### Search over biaxial strain in the (100) plane for a target mean nearest-neighbour distance in Co5Pd3 (Pm)

For Co5Pd3 (Pm), runs with SevenNet-l3i5 in SevenNet 0.13.0 search for the biaxial strain in the (100) plane that brings the mean nearest-neighbour distance to 2.5021 Å, within 0.0007 Å. At settings other than -1, -0.5, 0, +0.5 and +1 %, no runs can be done.

With +1 % as the starting point, the value is 2.5048 Å. It is known that stretching a crystal usually moves its atoms apart. With the current value too high, that points to +0.5 %, and the run there gives 2.5043 Å. Still short of the target, so the search continues to 0 %: 2.5024 Å. This falls within the tolerance, so the search for 2.5021 Å ends with three runs.